This section seeks the share of Cl replaced by Br that brings the electron affinity of TiCdCl6 (single layer) to 5.701 eV, within 0.010 eV. The calculations are done with AM05 in SIESTA. Within this work, runs are possible at 0, 16.7, 50, 83.3 and 100 % and at no other settings.

At 50 %, the first run yields 5.492 eV.

One run does not reveal in which direction a higher value lies, so a second run is made at 83.3 %. The result is 5.472 eV.

Moving away from the target means the other side must be tried, so a run is made at 16.7 %, which yields 5.604 eV.

Moving on in the same direction, the next run is at 0 % and gives 5.699 eV.

Here the tolerance is met, and the search stops after four runs in total.